Target band gap for FeSe2 (Pnnm): search over the biaxial strain in the (100) plane

This section finds the biaxial strain in the (100) plane that gives FeSe2 (Pnnm) a band gap of 1.449 eV. The tolerance is 0.010 eV. HSE06 calculations in VASP 6.6.1 are used. Structures were taken from an earlier relaxation with PBEsol. Only the settings -2.4, -1.2, 0, +1.2 and +2.4 % can be used.

The first run, at +1.2 %, gives 1.561 eV.
The value is above the target. To find the direction, we run at 0 % and get 1.508 eV.
From a straight line through the last two points, the target lies at about -1.3 %. The run at -1.2 % gives 1.450 eV.
This lies within the tolerance. The search stops here, after three runs.